# The band gap of Ba2HfTiO6 (Amm2) as a function of biaxial strain in the (100) plane

For Ba2HfTiO6 (Amm2), we seek the biaxial strain in the (100) plane that brings the band gap to 2.640 eV, allowing a deviation of 0.009 eV. The values come from Quantum ESPRESSO 7.5 calculations with PBE. The crystal structures had been relaxed beforehand with PBEsol. Calculations are available at -1.5, -1, -0.5 and 0 % and at no other settings.

At 0 %, the starting point, the result is 2.816 eV. The first run was placed at one end of the range of settings, and its result came out too high. Only settings on one side are left to try, so the search moves to -1 %, which gives 2.702 eV. Drawing a straight line through the two latest points, one expects the target at roughly -1.54 %. At -1.5 %, the nearest setting available, the calculation gives 2.641 eV. The run at -1.5 % gives 2.641 eV, which meets the target. In all, three runs were needed.